At which pressure does the lattice parameter b of AlGa3O6 (Cm) come to 3.040 Å, within 0.002 Å? Calculations with SevenNet-0 in SevenNet 0.13.0 answer this. Results are available for 0, 2, 4 and 8 GPa, and nowhere in between.

First, at 0 GPa: 3.051 Å. It is known that pressure usually shortens the lattice parameters. With the current value too high, the next setting is 2 GPa, and it gives 3.040 Å. With the target of 3.040 Å met within the tolerance, the search ends.